For W3MoTe4Se4 (Pm), which biaxial strain in the (001) plane gives an in-plane stress of -6.782 GPa, within 0.600 GPa? We answer this with calculations in VASP 6.6.1, using r2SCAN+D3(BJ). A run may be requested at -3, -1.5, +1.5 and +3 %, but not at any other setting.

We begin at -1.5 %, which gives -3.058 GPa. The value so far is too high. Since more stretching needs more tensile stress, the next setting to try is -3 %, which gives -6.363 GPa. This is within the tolerance of the target, and the search is complete.